The aim is to find the biaxial strain in its plane at which BiSb3Te6 (single layer) attains a band gap of 0.765 eV, to within 0.010 eV. Calculations with HSEsol in VASP provide the answer. The crystal structures rest on a relaxation with PBE, carried out before the present calculations. Runs are available at 0, +1, +2 and +3 % and at no other settings.

A first run at 0 % returns 1.038 eV.

With the first run at the edge of the range and its value too high, every remaining candidate lies on one side. The search turns to +2 % and obtains 0.846 eV.

From the last two runs, a linear estimate gives about +2.8 %. The nearest setting we can use is +3 %, which yields 0.759 eV.

The search ends at +3 %, where 0.759 eV meets the target after three runs.